Locating a target mean nearest-neighbour distance for SiC (P3m1) by scanning the strain along [0001] under uniaxial stress

Using LAMMPS at the Vashishta level, we search for the strain along [0001] under uniaxial stress that brings the mean nearest-neighbour distance of SiC (P3m1) to 1.8851 Å within 0.0005 Å. Runs are available at -2, -1, 0, +1 and +2 % and at no intermediate values.

A first calculation at 0 % returns 1.8833 Å. Because stretching a crystal usually moves its atoms apart, a result that is too low points to +1 % as the next setting. This run gives 1.8848 Å. Agreement with the target of 1.8851 Å is within the tolerance, which concludes the search after two runs.